Volume per atom of ScBO3 (R-3c) as a function of pressure

The pressure is sought at which the volume per atom of ScBO3 (R-3c) comes to 9.946 Å³, to within 0.020 Å³. Runs use PBE with VASP. The entries for this crystal cover 0, 1.5, 3 and 6 GPa and no other settings.

The first run, at 0 GPa, gives 10.295 Å³. The current result is too high, and pressure lowers the volume per atom. The search therefore moves to 3 GPa. This gives 10.106 Å³. A straight line through the last two runs reaches the target at about 5.5 GPa. The nearest available setting, 6 GPa, gives 9.932 Å³. With this run the target of 9.946 Å³ is reached within the tolerance, after three runs in all.

The runs described above appear in the following table in order of execution.

| pressure (GPa) | volume per atom (Å³) |
|---|---|
| 0 | 10.295 |
| 3 | 10.106 |
| 6 | 9.932 |